## Finding the biaxial strain in the (10-10) plane at which AlAgS2 (P3m1) has the wanted in-plane stress

For AlAgS2 (P3m1), the task is to tune the biaxial strain in the (10-10) plane until the in-plane stress is −0.8 GPa, within 0.2 GPa. Each setting is calculated with HSE06 in the unnamed plane-wave code. Only the settings -1, -0.5, +0.5 and +1 % are available for runs.

The search begins at −1 %, with a result of −1.7 GPa. Our current value was too low. Physics helps here: more stretching needs more tensile stress. That fixes the side of the next setting, +0.5 %, and the run there gave 0.8 GPa. A straight line through the last two runs reaches the target at about −0.46 %. The nearest setting available is −0.5 %, and it gives −0.9 GPa. That meets the target of −0.8 GPa within the tolerance, which ends the search after three runs.

For reference, all of these runs are collected in the following table in the order they were carried out.

```
strain (%)  in-plane stress (GPa)
−1                           −1.7
0.5                           0.8
−0.5                         −0.9
```